## Finding a suitable effective electron mass among crystals that contain zinc

One by one, 12 crystals that contain zinc are calculated with PBE in VASP, with the goal of finding an effective electron mass of 0.36 mₑ within 0.02 mₑ. For each candidate, the table below lists the band gap obtained in earlier calculations.

| candidate | structure | band gap (eV) |
|---|---|---|
| Zn3Be2Hg3S8 | P3m1 | 0.34 |
| ZnSiAsP | I2_12_12_1 | 1.20 |
| MgZn7O8 | Pm | 0.97 |
| ZrTiZn2O6 | C2/m | 2.26 |
| ZnCdC2O6 | R-3 | 3.06 |
| ZnCd3Se4 | P3m1 | 0.55 |
| Zn3Cd4Se7 | Imm2 | 0.60 |
| ZnGa4CdO8 | C2/m | 0.75 |
| ZnCd2TeSeS | Pmn2_1 | 0.44 |
| Ba3MgZn2B3O9F3 | R3 | 3.76 |
| ZnO | zinc blende | 0.63 |
| Zn3TeSeS | Cm | 0.97 |

Within crystals that contain zinc, earlier results link a larger band gap to a larger effective electron mass in most cases, which offers a guide for the search.

The search starts with Zn3TeSeS, whose effective electron mass is found to be 0.10 mₑ. That falls short of the target, which points to a larger band gap. The next candidate is ZrTiZn2O6 (2.26 eV), and it yields 1.24 mₑ. Drawing a straight line through the two most recent results, the target corresponds to a band gap of roughly 1.26 eV. Of the candidates left, ZnSiAsP (1.20 eV) is nearest, and its result is 0.36 mₑ. Since this result falls within the tolerance, this is the crystal that was sought, found after three runs.